Calculations with r2SCAN in the unnamed code are run on one candidate at a time to find which of 10 crystals of space group P3m1 that contain germanium has a shear modulus of 57.83 GPa, within 5.00 GPa.

The table sets out the volume per atom of every candidate, as known from earlier calculations.

```
candidate  volume per atom (Å³)
TiNb2GeC4                13.377
Ge11Sn                   23.820
SiGe7                    22.403
GePbC2                   15.024
GeC                      11.905
K2GeSnSb2                34.533
Si7GeC8                  10.524
MgGeN2                   11.925
Si2Ge3Sn                 23.652
Si5Ge                    20.538
```

Earlier results for crystals of space group P3m1 that contain germanium show that those with a larger volume per atom mostly have a lower shear modulus, which guides the choice.

Candidate one is MgGeN2: 78.94 GPa.

That is too high. The next candidate has a larger volume per atom: TiNb2GeC4 (13.377 Å³), which gives 60.75 GPa.

The result is close enough to the target, and the search among crystals stops here.